# Screening crystals of space group P6_3/mmc for a target mean nearest-neighbour distance

The aim is to find which of 9 crystals of space group P6_3/mmc has a mean nearest-neighbour distance of 2.2439 Å, within 0.0300 Å. The mean nearest-neighbour distance is calculated for one candidate at a time with r2SCAN in the unnamed plane-wave code. For each candidate, the mean atomic mass is available in advance:

| candidate | mean atomic mass (u) |
|---|---|
| Ta2Al3Ir | 105.84 |
| Ir3Mo | 168.15 |
| LiSnPb | 110.95 |
| MgAlAu2 | 111.31 |
| BaNbS3 | 65.28 |
| BaAgP | 92.06 |
| Cu3Pd | 74.26 |
| GaCuO2 | 41.32 |
| Ta2Al3Pt | 106.32 |

In earlier results for crystals of space group P6_3/mmc, the mean atomic mass and the mean nearest-neighbour distance mostly rise together: a higher mean atomic mass comes with a larger mean nearest-neighbour distance. This is used to select candidates.

Starting with BaAgP, the result is 2.8756 Å. The value exceeds the target, so the search moves to a lower mean atomic mass. GaCuO2, at 41.32 u, gives 1.8844 Å. On a linear estimate, the target corresponds to a mean atomic mass of about 59.72 u. Among the candidates not yet tried, BaNbS3 is closest with 65.28 u. Its result is 2.6858 Å. The search ends without a match. Judging from the results so far and the rule guiding the search, the wanted crystal should have a mean atomic mass between 41.32 u and 65.28 u, but none of the remaining candidates falls in that range. The closest result was that of GaCuO2, at 1.8844 Å.